For GeO2 (rutile), the biaxial strain in the (100) plane is sought at which the basal-plane lattice thermal conductivity at 300 K equals 30.08 W/(m K) within a tolerance of 0.20 W/(m K). The calculations are done with PBEsol in VASP. A run may be performed at each of the settings -0.75, 0, +0.75 and +1.5 %, but at no other setting.

The search begins at 0 %, where the result is 34.19 W/(m K).
The value is too high, but the direction in which to move is not yet known. A second run is therefore made at +0.75 %, giving 31.99 W/(m K).
The straight line through the two most recent results meets the target at roughly +1.40 %. At +1.5 %, the nearest setting available, the result is 30.09 W/(m K).
This result is acceptable within the tolerance, which ends the search.